Using PBE in the unnamed code, we go through 14 films that contain nitrogen one by one, looking for an ionisation energy of 5.46 eV within 0.09 eV. From earlier calculations, the mean nearest-neighbour distance is already known for every candidate:

```
candidate             crystal structure                    film  mean nearest-neighbour distance (Å)
YSc2N3(001)                        Cmcm                   7.0 Å                                2.216
YSc3In3Bi2N9(010)                     –  7 Å, Bi at the surface                                2.283
Sc2InN3(10-10)                    P-3m1                  11.1 Å                                2.136
ZnGeN2(11-20)                       R3m                   8.1 Å                                1.865
In4As2PN(010)                        Cm                  10.3 Å                                2.385
LaY4N5(11-20)                      R-3m                   3.5 Å                                2.173
Sc3Al2N5(010)                      Immm                   4.4 Å                                2.090
InN(10-10)                     wurtzite                   9.3 Å                                2.117
In5As4N(11-20)                      R3m                   8.5 Å                                2.502
LiSiNO(100)                      Pca2_1                  10.5 Å                                1.704
Al2Ga2AsN3(010)                      Cm                   6.8 Å                                1.934
GaInAsN(11-20)                      R3m                   7.6 Å                                2.104
ScInN2(11-20)                      R-3m                  14.8 Å                                2.211
Ga5In10As11N4(11-20)                  –  11 Å, N at the surface                                2.345
```

Earlier results for films that contain nitrogen show that those with a larger mean nearest-neighbour distance mostly have a lower ionisation energy, which helps choose where to look next. To start, we calculate Sc2InN3(10-10) and get 3.74 eV. Below the target. LiSiNO(100) has a smaller mean nearest-neighbour distance, 1.704 Å, and gives 5.96 eV. Drawing a straight line through the last two points, the target should sit at a mean nearest-neighbour distance near 1.801 Å. The closest remaining candidate is ZnGeN2(11-20) at 1.865 Å, which gives 5.47 eV. This is the crystal we were looking for, so the search stops here.